I want the biaxial strain in the (100) plane that brings the strain normal to the plane of CuAuSn2 (Imm2) to 1.74 %, within 0.30 %, and I find it through PET-MAD-S 1.6 calculations in UPET. The workflow only runs at a fixed set of settings, so I can choose among -3, -1.5, +1.5 and +3 % and no other values.

I start at +3 %, which gives -3.31 %.

At this point the result was too low. It is known that a crystal that is stretched in a plane usually gets thinner across it, so the next run used -1.5 % and gave 1.61 %. So the answer is -1.5 %, with 1.61 %, found in two runs.